**Which of the crystals of space group Cmcm has the wanted volume per atom**

Which of 12 crystals of space group Cmcm comes to a volume per atom of 22.788 Å³, give or take 0.700 Å³? To find out, PET-OMAD-S calculations in UPET are run for one candidate at a time. The mean atomic mass of every candidate is already known and is listed below.

| candidate | mean atomic mass (u) |
|---|---|
| K2AuBi | 121.0 |
| YScInN3 | 48.5 |
| ZrPt | 143.2 |
| Zr3AlN | 62.9 |
| PbSe | 143.1 |
| NaLiCrO4 | 20.8 |
| VGaO4 | 30.8 |
| VAlO4 | 23.7 |
| WMoO6 | 47.0 |
| AgHgS | 113.5 |
| YAlGe | 62.8 |
| Pt | 195.1 |

For crystals of space group Cmcm, earlier calculations indicate that where the mean atomic mass is higher, the volume per atom is mostly larger as well. This trend steers the search.

The search opens with WMoO6, for which the result is 13.977 Å³. That is too low, so a crystal with a higher mean atomic mass is chosen next: AgHgS, whose mean atomic mass is 113.5 u. It gives 23.144 Å³. With this the result falls inside the tolerance, which identifies the crystal that was looked for.